We wish to determine the biaxial strain in the (11-20) plane for which ZnSiN2 (R3m) has a volume per atom of 11.046 Å³, allowing a tolerance of 0.050 Å³. Each trial is a calculation with PET-OMAD-S, carried out in UPET. Only the settings 0, +1.5, +3 and +4.5 % may be used for runs. Intermediate values are not accessible.

We begin at 0 %, which yields 10.463 Å³. As the value found so far is too low and stretching a crystal usually gives it more volume, the search continues with +3 %. The result at this setting is 10.922 Å³.

From a linear estimate based on the last two runs, the target should be reached at about +3.8 %. The run at +4.5 %, the nearest possible setting, gives 11.172 Å³. The search ends without a suitable setting. The results for +3 % and +4.5 %, which are adjacent settings, lie on either side of 11.046 Å³, yet neither is within the tolerance. Of the two, +3 % comes closest, giving 10.922 Å³. Interpolating linearly between them, one would reach the target at about +3.7 %.